### Locating the strain along [001] under uniaxial stress that yields a desired volume per atom for Ba2TiSnO6 (P4/mmm)

At which strain along [001] under uniaxial stress does the volume per atom of Ba2TiSnO6 (P4/mmm) reach 13.39 Å³, within 0.02 Å³? We answer this with r2SCAN calculations in VASP 6.6.1. No setting other than -2.4, -1.2, 0, +1.2 and +2.4 % can be sampled.

The first run, at +1.2 %, gives 13.54 Å³. 0 % is chosen next because the value is too high and stretching a crystal usually gives it more volume. This run gives 13.46 Å³. Drawing a straight line through the last two results points to about −1.1 %. The run at −1.2 %, closest to this, gives 13.38 Å³. The search is complete after three runs, since this value matches the target within the tolerance.